## Searching crystals of space group R-3m for a given band gap

A band gap of 1.90 eV, to within 0.30 eV, is wanted from among 16 crystals of space group R-3m. The band gap is worked out in VASP 6.6.1 with mBJ, one crystal at a time. Before these calculations, each structure was relaxed using PBE. Known in advance for every candidate is its mean atomic mass, given here.

```
candidate  mean atomic mass (u)
KYF4                         34
Zr3Si3N8                     34
Sn2SeS3                      69
AgBiSe2                     119
GaAs                         72
Pb2TeSe                     155
RbLuSe2                     105
Zr3Ge3N8                     43
NaScF4                       24
Ga2In3N5                     55
Sn2TeSe                     111
ScCuF4                       31
LiScF4                       21
CsAuF2                       92
NaYO2                        36
Zr3Hf2O10                    53
```

For crystals of space group R-3m, earlier results link a higher mean atomic mass with a smaller band gap in most cases. That trend steers the choice of candidate.

For NaScF4, the first candidate, the band gap is 7.01 eV.

Above the target, so the search moves to a higher mean atomic mass. CsAuF2, with 92 u, gives 1.75 eV.

This is the crystal in question, and the search ends.